Finding the thickness of a film with (001) faces that gives Al2Co (I4/mmm) a chosen density of states near the Fermi level

Aim: find the thickness of a film with (001) faces at which Al2Co (I4/mmm) has a density of states near the Fermi level of 1.082 states/eV per atom, within 0.030 states/eV per atom. Method: WC, run in FLEUR MaX-R8.1. Before these calculations, each structure was relaxed using PBEsol. The choice is restricted to 4.1, 8.3, 12.4 and 16.6 Å.

Starting at 4.1 Å, the value comes out at 1.272 states/eV per atom.

Since the first run sat at the edge of the available settings and its value was too high, the remaining settings all lie on one side. Of these, 12.4 Å is tried next and gives 0.764 states/eV per atom.

With the target between the results at 4.1 Å and 12.4 Å, the run at 8.3 Å comes next and gives 1.076 states/eV per atom.

This is close enough, and the search ends.